Goal: a shear modulus of 21.8 GPa, within 3.0 GPa, among 10 crystals that contain oxygen. One candidate per run, calculated with PBEsol+U in the unnamed plane-wave code. The following volumes per atom come from earlier calculations on the candidates.

```
candidate           volume per atom (Å³)
KLaZr2O6 (P4/mmm)                 13.897
SnSiO4 (F-43m)                    22.367
HfTiPb2O6 (P4mm)                  13.393
Ba2ZrTiO6 (P4/mmm)                13.634
TiSiO4 (Cmmm)                      9.136
BaSrHf2O6 (Cmmm)                  14.017
Ba2ZrSnO6 (P4/mmm)                14.310
CuScO2 (R-3m)                     12.609
Sr2HfGeO6 (Fm-3m)                 12.257
TiSiO4 (F-43m)                    20.695
```

Among crystals that contain oxygen, earlier results show that a larger volume per atom mostly goes with a lower shear modulus. This guides the choice of candidates. Starting with Ba2ZrSnO6, the result is 96.9 GPa. To lower the result, TiSiO4 (F-43m) is tried, with a larger volume per atom of 20.695 Å³. It gives 25.6 GPa. From a straight line through the last two runs, the target lies near a volume per atom of 21.035 Å³. SnSiO4 (22.367 Å³) is nearest among the rest and gives 22.2 GPa. This crystal is the one sought, and the search ends.